The goal is a crystal with a mean nearest-neighbour distance of 1.63 Å, within 0.03 Å, from a pool of 13 crystals that contain silicon. Calculations with PET-OMat-S, run in UPET 0.3.1, check the candidates one by one.

The mean atomic mass of every candidate is already known and listed below.

```
candidate   structure  mean atomic mass (u)
Hf2SiGe          Pmmm                   114
NiPdSi2          Pmm2                    55
Si3Sn              R3                    51
PtSi4          P4/nbm                    61
Ti6TaNbSi8       Fmmm                    49
V4Co4Si3Sn      P-43m                    54
Cu2SiO4         I-42m                    31
ZrSiGe4Sn2         Pm                    81
SiC3             P3m1                    16
Si3GeSnC           Cm                    48
PtIrSiGe         P4mm                   122
TiPtIr2Si4         Pm                    92
CoNi2Si6         Cmcm                    38
```

A pattern from earlier results for crystals that contain silicon helps here: those whose mean atomic mass is higher mostly have a mean nearest-neighbour distance that is larger.

1. For CoNi2Si6, the first candidate, the result is 2.32 Å.
2. The value is above the target, so the next choice is SiC3, with a lower mean atomic mass of 16 u, and it gives 1.65 Å.

That matches the target of 1.63 Å within the tolerance, so the search ends with this crystal.